### Determination of the share of In replaced by Al at which GaIn3Se4 (I-42m) reaches a specified lattice parameter c

The following runs, performed with r2SCAN in VASP 6.6.1, seek the share of In replaced by Al that brings the lattice parameter c of GaIn3Se4 (I-42m) to 6.07 Å, with a tolerance of 0.03 Å. Calculations are available only at the following settings: 0, 33.3, 66.7 and 100 %.

At 66.7 %, the initial calculation yields 6.17 Å.

Being too high, this value calls for a second run, since the direction cannot be inferred from one point. At 0 % the result is 6.59 Å.

The direction of the last step was wrong. A run on the opposite side, at 100 %, gives 6.05 Å.

This value meets the target of 6.07 Å within the tolerance, which concludes the search.

By interpolation between the results, the setting for exactly 6.07 Å is estimated at about 94.4 %.